The aim is to find the strain along [1-100] under uniaxial stress at which W3Mo5N8 (P-3m1) has a volume per atom of 9.800 Å³ (within 0.007 Å³), using PBEsol calculations carried out with VASP. Only the settings -3, -2, -1 and 0 % were accessible in the calculations.

The search begins at -1 %, where the result is 9.854 Å³.

Given that stretching a crystal usually gives it more volume, and that the value so far is too high, the next setting is -3 %. It gives 9.755 Å³.

A linear estimate from the last two points puts the target near -2.1 %, so the next run is at -2 %, the closest available setting. It yields 9.804 Å³.

Since this is within the tolerance, no further runs are needed, and the search is complete after three runs.

The table below collects every run from the preceding text, in the order of execution.

```
strain (%)  volume per atom (Å³)
-1                         9.854
-3                         9.755
-2                         9.804
```